Finding a shear modulus match among crystals of space group R3m

Which of 12 crystals of space group R3m has a shear modulus of 99.55 GPa, within 3.00 GPa? Candidates are calculated one by one with PET-MAD-S 1.6 in UPET 0.3.1. Earlier calculations supply mean nearest-neighbour distance for all candidates, listed below.

| candidate | mean nearest-neighbour distance (Å) |
|---|---|
| LuCuPF | 2.27 |
| CuPb4Se4S4 | 2.57 |
| Al3GaInN5 | 1.92 |
| Al5AsP4 | 2.38 |
| TiSiC2 | 1.92 |
| InBSbAs | 2.30 |
| AgAuSn | 2.85 |
| Al3Ga2As5 | 2.46 |
| Al2Ga2Sb3As | 2.58 |
| Al4SbAsP2 | 2.43 |
| Zn5Te2S3 | 2.41 |
| Mg2Zn3SeS4 | 2.37 |

Earlier results on crystals of space group R3m show a trend: where mean nearest-neighbour distance is larger, shear modulus is mostly lower. Candidates are chosen with this in mind.

Run 1, Zn5Te2S3: 29.74 GPa. Result too low. Next candidate Al3GaInN5, mean nearest-neighbour distance 1.92 Å, smaller than before. Result 101.50 GPa. The result is close enough to 99.55 GPa, so this crystal is the one. Search finished.